Locating the biaxial strain in the (11-20) plane at which In3Ni2 (P-3m1) attains a given density

Using r2SCAN in the unnamed code, we determined the biaxial strain in the (11-20) plane required for the density of In3Ni2 (P-3m1) to equal 8.61 g/cm³ within 0.02 g/cm³. Runs are available at -1, 0, +1 and +2 % and at no other settings.

We began at 0 %, which yielded 8.72 g/cm³.

It is known that stretching a crystal usually lowers its density. With the current value too high, the search moved to +1 %, where the result was 8.62 g/cm³. With this value inside the tolerance, the search was concluded.